## A scan over the biaxial strain in the (001) plane to reach a wanted maximum zone-centre phonon frequency without LO shift for HfSiO4 (I4_1/amd)

The question here is at which biaxial strain in the (001) plane the maximum zone-centre phonon frequency without LO shift of HfSiO4 (I4_1/amd) reaches 993 cm⁻¹, within 2 cm⁻¹. We answer it with r2SCAN calculations in the unnamed code. Runs can be done at 0, +1, +2 and +3 %, but not at any setting in between or beyond.

Our starting point is 0 %, which gives 1026 cm⁻¹. The value from the first run, taken at one end of the settings, is too high. Settings on one side are all that is left to try. Next comes +2 %, giving 1002 cm⁻¹. From a straight line through the two latest results, the target should be reached at about +2.8 %. Running at +3 %, the nearest option, gives 992 cm⁻¹. That falls close enough to 993 cm⁻¹, and the search is done.